The question for NaBF4 (Cmcm) is which biaxial strain in the (100) plane gives a minimum direct gap of 10.51 eV within 0.01 eV. Runs with HSE06@PBE in GPAW settle it. Before these calculations, all structures were relaxed with a different method, PBEsol. Runs are possible only at -0.5, 0, +0.5 and +1 %, so the answer is limited to these settings.

At 0 %, the first result is 10.56 eV.

The first value is too high, and one point gives no direction. The run at +1 % returns 10.47 eV.

A linear estimate from the last two runs puts the target near +0.56 %. We run at +0.5 %, the closest available setting, and obtain 10.52 eV.

This is within the tolerance, so the search stops here.